Problem: for ZrTi3O8 (C222), which biaxial strain in the (010) plane brings the band gap to 2.088 eV within 0.020 eV? Each trial is a PBEsol calculation in Quantum ESPRESSO. The geometries come from an earlier relaxation with another method, PBE. The available settings are limited to -1.5, 0, +1.5 and +3 %.

The first run, at 0 %, gives 2.227 eV.
The value is above the target, but one point gives no direction. A second run at +1.5 % gives 2.094 eV.
The result meets the target 2.088 eV within the tolerance, so no further run is needed.